### Which strain along [001] under uniaxial stress gives the transverse strain we want for TiN (rock salt)

The question for this entry: at which strain along [001] under uniaxial stress does the transverse strain of TiN (rock salt) reach 0.7 %, within 0.1 %? We answer it with PET-OMat-S calculations in UPET 0.3.1. Runs are possible only at -3, -1.5, +1.5 and +3 %.

Our first setting is -1.5 %. It gives 0.3 %. The value so far is too low. Since a crystal that is stretched in one direction usually shrinks across it, the next setting to try is -3 %, which gives 0.7 %. 0.7 % at -3 % meets the target of 0.7 %, so we stop here after two runs.